Aim: find the biaxial strain in the (001) plane at which Al4AsP3 (P-4m2) has a maximum zone-centre phonon frequency without LO shift of 443 cm⁻¹, within 1 cm⁻¹, using PBE in VASP 6.6.1. We can run at 0, +0.75, +1.5 and +2.25 % only.

A first run at +0.75 % yields 445 cm⁻¹.

The result is too high. To find the direction, a second run is made at +2.25 %, which gives 433 cm⁻¹.

The results at +0.75 % and +2.25 % bracket the target. The next run, at +1.5 %, gives 439 cm⁻¹.

Between the neighbouring settings +0.75 % and +1.5 % the result crosses the target 443 cm⁻¹, yet both miss the tolerance. +0.75 % is the closest, at 445 cm⁻¹, and a straight line between the two results meets the target at roughly +1.00 %.